Our goal here: a strain normal to the plane of 1.082 % for MoTeS (R3m), within 0.200 %, by choosing the right biaxial strain in the (0001) plane. All runs are done with PBE+rVV10L in VASP. The settings we are able to run are -3, -1.5, +1.5 and +3 %, and no others.

The first run, at −3 %, gives 2.140 %. It helps to remember that a crystal that is stretched in a plane usually gets thinner across it. Our value is too high, so +1.5 % is the next setting on the right side, and it gives −1.062 %. Drawing a straight line through the last two results, the target lies near −1.5 %. The nearest available setting, −1.5 %, gives 1.067 %. This is within the tolerance of the target, so the search stops here.